One candidate at a time, rVV10 calculations in VASP 6.6.1 give the ionisation energy of 8 sheets that contain hafnium, until one reaches 9.072 eV within 0.070 eV. For each candidate, the band gap is already known from earlier calculations:

| candidate | form | band gap (eV) |
|---|---|---|
| Hf2SeS3 | single layer | 0.947 |
| HfS2 | 3 layers | 1.246 |
| HfTiGe2Te8 | single layer | 0.460 |
| HfSe2 | single layer | 0.657 |
| HfIn2Se3 | single layer | 0.509 |
| Hf2TiSe4S2 | 2 layers | 0.185 |
| Hf4SeS7 | single layer | 1.141 |
| HfW2O8 | 3 layers | 3.640 |

Among sheets that contain hafnium, a larger band gap mostly goes with a higher ionisation energy, according to earlier results. This guides the choice of candidates.

The first candidate is HfIn2Se3, with an ionisation energy of 4.274 eV.

With the value too low, HfW2O8 follows, with a larger band gap of 3.640 eV. It yields 9.046 eV.

The value meets the target 9.072 eV within the tolerance, so this crystal is the result of the search.